# Search over thickness of a film with (010) faces for a set work function of HfTiN (Cmmm)

The work function of HfTiN (Cmmm) should come to 3.679 eV (tolerance 0.004 eV). The thickness of a film with (010) faces is varied, and each setting is calculated with rev-vdW-DF2 in CP2K 2026.2. Relaxation of the structures was done separately, with PBEsol, before the runs listed here. The available settings are 3.7, 7.5, 11.2 and 14.9 Å, and no others can be run.

The first setting tried is 11.2 Å, which gives 3.667 eV. Since the value is too low and the trend is unknown, a test run follows at 3.7 Å: 3.850 eV.

The target lies between the results at 3.7 Å and 11.2 Å, so 7.5 Å is next. It gives 3.678 eV. Close enough to 3.679 eV. Stopped after three runs.